Using PBEsol in the unnamed code, runs on CsPbF3 (cubic perovskite) are made at several values of pressure until the density comes to 6.09 g/cm³, within 0.04 g/cm³. No settings other than -2, -1, 0, 0.3, 0.7, 1.5, 3, 7.5 and 10 GPa could be computed in this series.

Starting at 0 GPa, the calculation yielded 5.91 g/cm³. It is known that pressure raises the density. As the present value is too low, the search moved to 3 GPa, which gave 6.26 g/cm³. According to a linear estimate based on the last two runs, the target lies at about 1.54 GPa. The nearest possible setting is 1.5 GPa, and it gave 6.10 g/cm³. The target is thus met within the tolerance, and the search concludes.

The following table lists the runs in the order of their execution.

```
pressure (GPa),density (g/cm³)
0,5.91
3,6.26
1.5,6.10
```